## Crystals that contain gallium screened by mean nearest-neighbour distance

Starting from 12 crystals that contain gallium, candidates were calculated one by one with PBE+D3(BJ) in VASP to find one with a mean nearest-neighbour distance of 2.35 Å, within 0.01 Å.

The table below gives the known mean atomic mass of each candidate.

| candidate | structure | mean atomic mass (u) |
|---|---|---|
| GaInSe2 | P-6m2 | 85.62 |
| GaInSe2 | P3m1 | 85.62 |
| AlGaS3 | R3c | 38.58 |
| Ga4PN3 | P-6m2 | 43.99 |
| SrGaCu2 | R-3m | 71.11 |
| GaInAsP | R3m | 72.61 |
| AlGaTeSe2 | R3m | 76.45 |
| GaSbS3 | C2/m | 57.53 |
| GaCuPCl | Pmm2 | 49.92 |
| GaCuCl4 | P2/m | 45.84 |
| GaInSeS | P-3m1 | 73.89 |
| GaInSeS | P6_3mc | 73.89 |

In earlier results for crystals that contain gallium, those with a higher mean atomic mass mostly also had a larger mean nearest-neighbour distance, and this trend guided the search.

First, GaInSeS (P-3m1) was calculated, giving 2.51 Å.

This was too high, so a crystal with a lower mean atomic mass came next: GaCuPCl, with a mean atomic mass of 49.92 u. It gave 2.35 Å.

This was the crystal that had been looked for, and the search ended after two runs.